Which of 11 crystals of space group Pm has a bulk modulus of 32.72 GPa, within 6.00 GPa? We calculate the bulk modulus with SevenNet-l3i5 in SevenNet, one candidate at a time.

Earlier calculations give us a starting point: the volume per atom of each candidate, shown in the table below.

| candidate | volume per atom (Å³) |
|---|---|
| YSc6AlN8 | 11.7 |
| Mg3CdCu2Te6 | 32.0 |
| Hf4Cr2C3N3 | 11.4 |
| GeSn5N8 | 16.5 |
| Pd4SiGe3 | 16.3 |
| NiPdPt2Si4 | 14.5 |
| Al3Ga3Ni2Pt2 | 15.3 |
| Ni2PdPtGe4 | 15.1 |
| Mg3CdHg2Te6 | 35.8 |
| Cd4Fe2Te3Se3 | 30.2 |
| SiGeSnN4 | 13.2 |

We can use what earlier results tell us about crystals of space group Pm. In these, the ones with a larger volume per atom mostly have a lower bulk modulus, and this steers the search. Our first calculation is for Pd4SiGe3, with a result of 121.78 GPa. The result is above the target. We therefore move to a larger volume per atom and try Cd4Fe2Te3Se3 (30.2 Å³), which gives 43.59 GPa. From a straight line through the previous two results, the target should sit at a volume per atom near 32.1 Å³. The best match left is Mg3CdCu2Te6, whose volume per atom is 32.0 Å³, and it gives 31.40 GPa. That makes this crystal the one we wanted, and the search is done.